Goal: find which of 11 crystals of space group Cm comes to a minimum direct gap of 1.083 eV, within 0.080 eV. I ran LDA in Quantum ESPRESSO, one candidate after another. All structures come from an earlier relaxation with r2SCAN+D3(BJ). This table gives the mean atomic mass of each candidate, known before the search.

| candidate | mean atomic mass (u) |
|---|---|
| Mo4Se7S | 81 |
| WMoSe2S2 | 84 |
| W5Se4S6 | 95 |
| Zr2Se3S | 75 |
| In2SeS | 85 |
| Mo4Se3S5 | 65 |
| ZnCdBr2Cl2 | 68 |
| Al2SeS | 41 |
| WMoTe2S2 | 100 |
| Sb2Te2S | 106 |
| AlGaBN3 | 25 |

For crystals of space group Cm, earlier results point to a pattern: a higher mean atomic mass usually comes with a smaller minimum direct gap. That is what I went by here.

For ZnCdBr2Cl2, the first one I calculated, the minimum direct gap is 3.020 eV. Too high. I moved to Sb2Te2S, whose mean atomic mass is higher at 106 u, and got 0.349 eV. From a linear estimate over the last two runs, the mean atomic mass should be about 96 u. The closest remaining candidate is W5Se4S6 at 95 u, which gives 1.349 eV. Linear estimate: mean atomic mass of about 98 u. Nearest candidate left: WMoTe2S2 (100 u), result 1.090 eV. This crystal is the match, and the search is finished after four runs.